# Selection of magnesium-doped crystals that contain sulfur by change in volume per atom

Among 11 magnesium-doped crystals that contain sulfur, one is sought whose change in volume per atom equals 0.5 %, to within 0.1 %. Candidates are calculated one after another with r2SCAN, using VASP 6.6.1. Previous calculations have established the distance to the site's neighbours of each candidate, and these values are summarized in the table.

<table>
<tr><th>candidate</th><th>crystal structure</th><th>defect</th><th>mean distance to neighbours (Å)</th></tr>
<tr><td>Li3SbS3</td><td>R-3</td><td>Mg-doped, cell of 28 atoms</td><td>2.65</td></tr>
<tr><td>CdZnS2</td><td>P3m1</td><td>Mg-doped, cell of 36 atoms</td><td>2.47</td></tr>
<tr><td>Zn2Cd4Se5S</td><td>P3m1</td><td>Mg-doped, cell of 36 atoms</td><td>2.60</td></tr>
<tr><td>NaNbS2</td><td>P6_3/mmc</td><td>Mg-doped, cell of 32 atoms</td><td>2.70</td></tr>
<tr><td>Ni3Pb2S2</td><td>R-3m</td><td>Mg-doped, cell of 28 atoms</td><td>2.34</td></tr>
<tr><td>ZnS</td><td>P6_3mc</td><td>Mg-doped, cell of 36 atoms</td><td>2.42</td></tr>
<tr><td>Al2Hg3S6</td><td>R3</td><td>Mg-doped, cell of 33 atoms</td><td>2.47</td></tr>
<tr><td>LiTaS2</td><td>P6_3/mmc</td><td>Mg-doped, cell of 32 atoms</td><td>2.55</td></tr>
<tr><td>Co3S4</td><td>Fd-3m</td><td>Mg-doped, cell of 28 atoms</td><td>2.45</td></tr>
<tr><td>InAgS2</td><td>I-42d</td><td>Mg-doped, cell of 32 atoms</td><td>2.48</td></tr>
<tr><td>ZnCd3Se2S2</td><td>P3m1</td><td>Mg-doped, cell of 32 atoms</td><td>2.55</td></tr>
</table>

In magnesium-doped crystals that contain sulfur, a larger distance to the site's neighbours has usually been associated with a smaller change in volume per atom. This observation, limited to magnesium-doped crystals that contain sulfur, guides the order in which candidates are examined.

1. The first calculation concerns Mg-doped CdZnS2 and yields a change in volume per atom of 0.8 %.
2. This result is too high, so a crystal with a larger distance to the site's neighbours is taken next: Mg-doped InAgS2, whose distance to the site's neighbours is 2.48 Å. It gives 0.7 %.
3. Because this value is above the target, the next calculation concerns Mg-doped LiTaS2, whose distance to the site's neighbours is larger, at 2.55 Å. It returns 0.5 %.

This crystal thus satisfies the condition of the search, which ends here.